For Nb3Si (Pm-3n), we search for the pressure that yields a change in volume per atom of -4.4 %, allowing a deviation of 0.2 %. Each trial is a calculation with PET-OMAD-S in UPET 0.3.1. A run is possible at each of 2, 4, 6 and 8 GPa, and these are the only settings we can use.

We begin at 4 GPa, where the calculation yields -2.3 %. Because the value exceeds the target and one point alone does not reveal the trend, we add a run at 2 GPa, which yields -1.2 %. From the last two points, a straight line hits the target at about 7.8 GPa. Running at 8 GPa, as close as the settings allow, yields -4.3 %. This meets the target of -4.4 % within the tolerance, and so the search is finished.

The following table brings together all of these runs and keeps them in the order in which they were made.

\begin{tabular}{lr}
\hline
pressure (GPa) & change in volume (\%) \\
\hline
4 & -2.3 \\
2 & -1.2 \\
8 & -4.3 \\
\hline
\end{tabular}